A band gap of 2.43 eV, within 0.10 eV, is the target of this search among 9 crystals that contain scandium. For each candidate, the band gap is obtained from a separate r2SCAN calculation in the unnamed plane-wave code.

Values of mean nearest-neighbour distance from earlier calculations are given for each candidate in the following table.

| candidate | mean nearest-neighbour distance (Å) |
|---|---|
| ScAl2InN4 (P4/mmm) | 2.1465 |
| YScO3 (I4/mcm) | 2.0993 |
| ScTe (NiAs type) | 2.9499 |
| Sc2AlCo (P4/mmm) | 2.7925 |
| Sc2Ge3Te3Se3 (C2/m) | 2.7737 |
| Sc6As2S (C2/m) | 2.6371 |
| MgSc (CsCl type) | 3.1160 |
| Sc3Al5N8 (Pm) | 1.9244 |
| YSc2Cu3O6 (C2/m) | 1.9059 |

Candidates are selected using a trend found in earlier results for crystals that contain scandium: those with a larger mean nearest-neighbour distance mostly have a smaller band gap.

The first candidate is Sc2AlCo, for which a band gap of 0.00 eV is obtained. A smaller mean nearest-neighbour distance is sought in the next candidate because the last result lies below the target. This leads to YScO3, with 2.0993 Å, which gives 3.46 eV. A larger mean nearest-neighbour distance is sought in the next candidate because the last result lies above the target. This leads to Sc6As2S, with 2.6371 Å, which gives 0.00 eV. From the last two results, a linear estimate points to a mean nearest-neighbour distance of roughly 2.2594 Å. Among those left, ScAl2InN4 is closest with 2.1465 Å. It returns 0.81 eV. The search was concluded without a match after four runs. Based on the results obtained and the rule used to guide the search, the sought crystal is expected to have a mean nearest-neighbour distance between 2.0993 Å and 2.1465 Å, but none of the untried candidates falls within this range. The closest result was obtained for YScO3, with 3.46 eV.